At what pressure does Cd5TeSeS3 (Imm2) reach a band gap of 0.579 eV, to within 0.010 eV? I run PBE calculations in Quantum ESPRESSO to answer that. I can run the calculations at 0, 2, 4, 6 and 8 GPa and at no other settings.

The first result, at 0 GPa, is 0.433 eV. A value below the target came from the very first run, which used an extreme setting. Only the settings on the opposite side are left, and 2 GPa is tried next, giving 0.512 eV. Going by a straight line through the last two points, the target lies at about 3.7 GPa. So I take 4 GPa, the nearest setting, which gives 0.580 eV. That is within the tolerance, and the search stops here.